Finding a target formation energy among crystals of three elements

We have 11 crystals of three elements. We want one whose formation energy is -1.4210 eV/atom, give or take 0.0700 eV/atom. The formation energy comes from PBEsol calculations in GPAW 26.7.0, one crystal after another.

For every candidate, we already know the mean atomic mass:

| candidate | structure | mean atomic mass (u) |
|---|---|---|
| Cs2HF | R-3m | 71.5 |
| VMoSi4 | F222 | 43.2 |
| Al2AsP | P3m1 | 40.0 |
| Cd2SO | P4/mmm | 68.2 |
| SrGa2As2 | P2_1/c | 75.4 |
| Ag6CS | P-6m2 | 86.4 |
| SnSiO4 | Pnc2 | 35.1 |
| Al2GaPt2 | P3m1 | 102.8 |
| YHfNi4 | F-43m | 83.7 |
| Ti2CN | C2/m | 30.4 |
| CdTiO3 | R3c | 41.7 |

For crystals of three elements, a higher mean atomic mass mostly means a higher formation energy. We use this to choose the next candidate.

We calculate VMoSi4 first. It gives -0.5282 eV/atom. Since the result is too high, we choose a crystal with a lower mean atomic mass. This is Ti2CN, at 30.4 u. Its result is -1.4399 eV/atom. So this is the crystal we were looking for.